Calculations in GPAW with PBE+D3(BJ) are used here. They should find the number of layers at which MoSe2 (R3m) reaches a band gap of 0.885 eV, within 0.040 eV. The choice of settings is fixed. Calculations can be done at 1, 2, 3 and 4 layers, and at no other values.

First try: 4 layers. This gives 0.817 eV. The first run used the setting at one end of the range. Its result was too low. Only settings on one side remain, so 2 layers comes next. It gives 1.087 eV.

One side of the target is at 2 layers, the other at 4 layers. The run at 3 layers, between them, gives 0.908 eV. That is close enough to 0.885 eV. The search stops after three runs.